For CoMo2S4 (C2/m), we seek the biaxial strain in the (001) plane giving a density of 5.80 g/cm³, with a tolerance of 0.01 g/cm³, from MACE-MPA-0 calculations carried out in MACE 0.3.16. Calculations are available only at 0, +0.5, +1 and +1.5 %.

A first run at +1.5 % returns 5.77 g/cm³.

It is known that stretching a crystal usually lowers its density. As the result was too low, the search moved to +1 % and obtained 5.81 g/cm³. This value falls within the tolerance, and no further runs are needed.